Searching films with (010) faces for a crystal with a target ionisation energy

Goal: an ionisation energy of 5.096 eV (tolerance 0.100 eV) among 12 films with (010) faces. Method: PBE in CP2K, one candidate per run. From earlier calculations I already have the mean nearest-neighbour distance for every candidate, as shown in the following table.

| candidate | crystal structure | film | mean nearest-neighbour distance (Å) |
|---|---|---|---|
| Sr2ZnWO6(010) | P2_1/c | 8.4 Å | 1.9869 |
| BaSnS2(010) | – | 12 Å, Ba at the surface | 2.7332 |
| AlAgSeS(010) | Cc | 12.2 Å | 2.3773 |
| TiO2(010) | Pbca | 9.3 Å | 1.8502 |
| SiGeO4(010) | P2_12_12 | 4.7 Å | 1.6648 |
| PbCO3(010) | Pnma | 10.5 Å | 1.5482 |
| Sr2BrCl3(010) | – | 13 Å, Br at the surface | 2.9090 |
| Ge2TeS(010) | Cm | 12.1 Å | 2.5208 |
| GaInN2(010) | Pmc2_1 | 17.7 Å | 2.0184 |
| ZnCdHgTe3(010) | Imm2 | 6.9 Å | 2.7573 |
| Cd2SnO4(010) | – | 10 Å, Cd at the surface | 2.1359 |
| Ca2BrF3(010) | – | 7 Å, Br at the surface | 2.3635 |

Among films with (010) faces, earlier results indicate that a larger mean nearest-neighbour distance usually comes with a lower ionisation energy. This tells me which candidate to try. I began with PbCO3(010), whose ionisation energy I calculated as 6.754 eV. The result is above the target. Next came GaInN2(010), with a larger mean nearest-neighbour distance of 2.0184 Å, which gave 5.086 eV. This crystal is the one I was looking for.